Searching crystals that contain selenium for a wanted minimum direct gap

Using CP2K 2026.2 with rev-vdW-DF2, candidates from 13 crystals that contain selenium are calculated one by one until the minimum direct gap matches 1.7 eV within 0.1 eV. For every candidate, the mean atomic mass is already available:

```
candidate,mean atomic mass (u)
BaYSe2F (P4/mmm),80.6
Sn4Se7S (P3m1),88.3
Bi2TeSe2 (R-3m),140.7
Ga2Se3 (Pnma),75.3
GeSnSe2 (R3m),87.3
SnPb2Te2Se (P3m1),144.5
Sc4Te3Se3 (P2/m),80.0
Bi2Sb2Te3Se3 (Cm),128.1
SiSe2 (C222_1),62.0
SnSeS (Cm),76.6
W2MoSe3S3 (Cm),88.5
Bi2Se3 (R-3m),131.0
WMo3Se8 (P-6m2),92.0
```

For crystals that contain selenium, the mean atomic mass and the minimum direct gap mostly move in opposite directions in earlier results, with a higher mean atomic mass going with a smaller minimum direct gap. The choice below follows this.

The search begins with SnPb2Te2Se, whose minimum direct gap is 0.3 eV. With the value below the target, SnSeS is chosen for its lower mean atomic mass of 76.6 u. It yields 0.7 eV. The result is too low, so the search moves to a lower mean atomic mass. For SiSe2, with 62.0 u, the value is 1.7 eV. That is close enough to 1.7 eV: SiSe2 gives 1.7 eV, and three runs were needed.